For Nb3CN2 (Amm2), where does the mean nearest-neighbour distance hit 2.065 Å, to within 0.003 Å, as we vary the thickness of a film with (010) faces? We find out with PET-MAD-S 1.6 in UPET 0.3.1. Keep in mind, though, that runs are possible at 4.6, 9.1, 13.7 and 18.3 Å and nowhere in between.

Beginning at 9.1 Å, the result is 2.049 Å. We're too low, and we need a second point to see the trend, so we run at 13.7 Å. The result is 2.065 Å. That result is within the tolerance, and the search ends.